**The pressure needed for a set band gap of CaTe (rock salt)**

Search over pressure for CaTe (rock salt), target band gap 1.271 eV within 0.030 eV, using PBEsol in VASP. Settings other than 0, 2, 4, 6 and 8 GPa cannot be run.

Start at 6 GPa, giving 0.948 eV. Below target, direction unknown. Second run at 2 GPa: 1.208 eV. Right direction, not far enough. Next 0 GPa: 1.351 eV. 0 GPa and 2 GPa are neighbouring settings, and the target of 1.271 eV falls between their results, yet neither result is within tolerance. The search ends without a match. The closest result is 1.208 eV, for 2 GPa. Linear interpolation puts the target at about 1.1 GPa.